## Determination of the biaxial strain in the (11-20) plane at which Al2GaAs3 (P3m1) attains a specified mean nearest-neighbour distance

The aim is to find the biaxial strain in the (11-20) plane at which Al2GaAs3 (P3m1) has a mean nearest-neighbour distance of 2.454 Å, to within 0.001 Å. Calculations were performed with LDA using VASP. Results exist for the settings 0, +0.8, +1.6 and +2.4 % only. Intermediate settings were not computed.

At 0 %, the initial calculation yields 2.437 Å. As stretching a crystal usually moves its atoms apart, and the value obtained so far was too low, the search continued with +1.6 %. The result was 2.450 Å.

A linear estimate from the last two results places the target near +2.09 %. The closest setting, +2.4 %, gives 2.455 Å. With this result the target of 2.454 Å is met within the tolerance, and the search ends.

The table below summarises the runs described above, listed in the sequence in which they were made.

| strain (%) | mean nearest-neighbour distance (Å) |
|---|---|
| 0 | 2.437 |
| 1.6 | 2.450 |
| 2.4 | 2.455 |